**Candidate search for a specified effective electron mass among crystals of space group Cmc2_1**

Calculations with PBE in VASP were run on one candidate at a time to find which of 10 crystals of space group Cmc2_1 had an effective electron mass of 0.554 mₑ, within 0.020 mₑ. Earlier calculations had already given minimum direct gap for every candidate. These values are listed below.

| candidate | minimum direct gap (eV) |
|---|---|
| Cs2S3 | 1.4 |
| Cs2Se3 | 0.9 |
| ScTaO4 | 3.4 |
| Cs2Te3 | 0.7 |
| TaTlO4 | 1.0 |
| Cs2TeSe2 | 0.8 |
| AlB2N3 | 4.5 |
| Sc3BN4 | 1.3 |
| NbInO4 | 2.5 |
| Si2As2O | 1.4 |

The choice was guided by earlier results for crystals of space group Cmc2_1: in most of them, a larger minimum direct gap came with a larger effective electron mass.

The search began with Cs2Te3, whose effective electron mass came out as 0.492 mₑ. The result was below the target, so the next candidate had a larger minimum direct gap. This was Cs2TeSe2 (0.8 eV), which gave 0.530 mₑ. To bring the value up toward the target, Cs2Se3 was taken next for its larger minimum direct gap of 0.9 eV. The result was 0.549 mₑ. With a result within the tolerance around the target of 0.554 mₑ, this crystal was taken as the match after three runs.